### Control of density in Al2GaAs2P (P3m1) by pressure

We seek the pressure for which the calculated density of Al2GaAs2P (P3m1) equals 3.88 g/cm³ within 0.01 g/cm³. All runs use PBEsol in VASP 6.6.1. Calculations are available only at the following settings: 0, 0.5, 1 and 2 GPa.

We begin at 0 GPa, which yields 3.83 g/cm³. Result so far: too low. Physical basis for the next step: pressure raises the density. Next setting: 1 GPa, giving 3.88 g/cm³. This is within the tolerance, so the search ends.